We wanted to find the pressure at which AlSb (zinc blende) had a band gap of 2.315 eV, give or take 0.005 eV. For that we ran PBE0@PBE in GPAW 26.7.0. The structures we used had already been relaxed with r2SCAN, a different method from the one used here. Only the settings 0, 1.5, 3 and 4.5 GPa are admissible for the calculations.

To begin with we ran at 0 GPa, and the result was 2.382 eV.

That first run, at the outermost setting, gave a value that was too high. Nothing lay past it, so we went the other way to 3 GPa, and the result was 2.316 eV. The run at 3 GPa gave 2.316 eV, which met the target of 2.315 eV. In all we had made two runs.